To find a crystal among 14 crystals of space group Pm that contain phosphorus with an effective hole mass of 0.319 mₑ to within 0.020 mₑ, sequential PBEsol calculations were carried out in VASP. For each candidate, the band gap had been obtained in earlier calculations. These values are shown below.

| candidate | band gap (eV) |
|---|---|
| Al2GaIn3As4P2 | 0.388 |
| Al2GaBP2N2 | 0.769 |
| Al3Ga2InP6 | 1.401 |
| AlGaIn5BP8 | 0.453 |
| Al4Ga2Sb3P3 | 0.327 |
| Al6Sb2AsP3 | 0.579 |
| Al4SbAsP2 | 0.450 |
| Al4As3P | 1.552 |
| AlIn7AsP7 | 0.581 |
| Al2In2AsP3 | 0.926 |
| ScAl2GaP4 | 1.410 |
| Al3GaSb2AsP | 0.725 |
| Ag6AsPS8 | 0.539 |
| NaLaZn2Cd2P4 | 0.712 |

Previous results on crystals of space group Pm that contain phosphorus showed the band gap and the effective hole mass mostly rising together, those with a larger band gap having a larger effective hole mass. This guided the search. First, 0.191 mₑ was obtained for Al4Ga2Sb3P3. The value lay below the target, and the search moved to a larger band gap. The candidate Al6Sb2AsP3, with a band gap of 0.579 eV, gave 0.271 mₑ. From a straight line through the two latest results, the target was expected near a band gap of 0.730 eV. We therefore calculated Al3GaSb2AsP, with 0.725 eV, and obtained 0.223 mₑ. Against the expected tendency, Al3GaSb2AsP gave a value further from the target. The band gap was therefore not the only factor, and the search went on. Since the value fell short of the target, the next candidate was chosen with a larger band gap. The calculation for Al2In2AsP3 (0.926 eV) yielded 0.208 mₑ. The result for Al2In2AsP3 moved away from the target, contrary to the rule of thumb, so the band gap did not determine the outcome alone. The search continued. To raise the result, we selected ScAl2GaP4, whose band gap of 1.410 eV was larger, and obtained 0.762 mₑ. The result exceeded the target, so a candidate with a smaller band gap was calculated next. For Al3Ga2InP6, with 1.401 eV, the result was 0.307 mₑ. This crystal was therefore identified as the one sought, and the search ended after six runs.